Using UPET at the PET-OMAD-S level, we searched for the biaxial strain in the (0001) plane giving Ge2SnTe2Se (P3m1) a strain normal to the plane of −0.918 %, within 0.200 %. The settings open to us are limited to -1.5, -0.75, +0.75 and +1.5 %.

The run at +1.5 % comes out at −1.813 %. At this stage the value is too low. Given that a crystal that is stretched in a plane usually gets thinner across it, the next setting is +0.75 %, at −0.841 %. That meets the tolerance, and the search finishes after two runs.